### Setting the in-plane stress of Al4Co2WMo (Pmm2) by biaxial strain in the (001) plane

For Al4Co2WMo (Pmm2), the biaxial strain in the (001) plane is varied until the in-plane stress equals −2.93 GPa within 0.30 GPa. Each run is a PBE calculation in VASP. Calculations can be carried out for -1, -0.5, +0.5 and +1 % only, and at no other setting.

A first calculation at −0.5 % returns −1.39 GPa. The current value is too high. Since more stretching needs more tensile stress, the next run uses −1 %. It gives −2.88 GPa. The result meets the target of −2.93 GPa within tolerance. The search ends after two runs.